### Finding the strain along [010] under uniaxial stress that gives AlGaInP3 (Cm) a target minimum direct gap

For AlGaInP3 (Cm), I searched for the strain along [010] under uniaxial stress that brings the minimum direct gap to 2.761 eV ± 0.007 eV. All runs used GLLB-SC in GPAW. I took the structures from an earlier relaxation at the PBEsol level. The available settings are limited to -1, -0.5, 0, +0.5 and +1 %, and I have no runs at any other value.

The first run, at +0.5 %, gave 2.835 eV. With the value too high and only one run done, I chose +1 % as a probe. It gave 2.852 eV. The direction was wrong, so the next run was at 0 %. It gave 2.805 eV. From a straight line through the last two runs I expected the target near −0.94 %. The run at −1 %, the nearest setting, gave 2.713 eV. A straight line through the last two runs reaches the target at about −0.48 %. The nearest available setting is −0.5 %, which gave 2.764 eV. The result lies within the tolerance of the target, so no further runs are needed.